### Searching among crystals that contain antimony for a prescribed effective electron mass

Among 9 crystals that contain antimony, we seek one whose effective electron mass is 0.285 mₑ within 0.050 mₑ, calculating candidates one by one with PBEsol in GPAW.

Earlier calculations give the band gap of each candidate, as listed in the table below.

| candidate | band gap (eV) |
|---|---|
| Li3Sb (Fm-3m) | 0.72 |
| Al2GaSb3 (I-4m2) | 0.73 |
| Al2SbAs (Pmm2) | 0.53 |
| TaInBiSbO8 (Cm) | 2.08 |
| Y4TaNb2SbO16 (C2) | 3.27 |
| AlGa4SbAs4 (Cm) | 0.37 |
| K4Mg4Sb3As (I4mm) | 1.24 |
| K4NaCuSb2 (R-3m) | 0.49 |
| Sb2SeSI2 (Pmn2_1) | 1.16 |

The choice is guided by earlier results for crystals that contain antimony, in which the effective electron mass is mostly larger where the band gap is larger.

First in line is K4NaCuSb2, with a calculated effective electron mass of 0.167 mₑ. The value lies below the target, and Al2SbAs, whose band gap of 0.53 eV is larger, is tried next. The result is 0.217 mₑ. This is too low, so a crystal with a larger band gap is taken next: Li3Sb, whose band gap is 0.72 eV. It gives 0.364 mₑ. The search therefore closes here. For the wanted crystal, the evidence gathered thus far and the guiding rule indicate a band gap somewhere between 0.53 eV and 0.72 eV, and no remaining candidate has one in that interval. The nearest value obtained was 0.217 mₑ, for Al2SbAs.